Band gap among crystals that contain yttrium

We looked for a crystal among 11 crystals that contain yttrium whose band gap is 4.28 eV, with a tolerance of 0.20 eV. Each candidate was calculated in turn with LDA in GPAW 26.7.0.

We start from the mean nearest-neighbour distances of the candidates, which were calculated before:

| candidate | mean nearest-neighbour distance (Å) |
|---|---|
| La2YAlO6 (R-3) | 2.03 |
| YTaN2 (P6_3/mmc) | 2.23 |
| YTi2Ga4 (I4/mmm) | 2.66 |
| Lu3YNi4Sb4 (P-43m) | 2.65 |
| YAlO3 (R-3c) | 1.94 |
| YTaGe2O8 (I-4) | 1.84 |
| YInAg3Au (R3m) | 2.85 |
| LiYS2 (R-3m) | 2.66 |
| Y2CN2O2 (P-3m1) | 1.77 |
| YSi2 (P6/mmm) | 2.56 |
| Li2Y (cubic Laves) | 3.02 |

For crystals that contain yttrium, a larger mean nearest-neighbour distance usually goes along with a smaller band gap, based on earlier results. This helped us choose the next candidate.

For Li2Y, our first candidate, we get a band gap of 0.00 eV. That falls short of the target. Moving to a smaller mean nearest-neighbour distance, we tried La2YAlO6 at 2.03 Å, which gives 4.33 eV. Since this is within the tolerance of the target, we can stop here.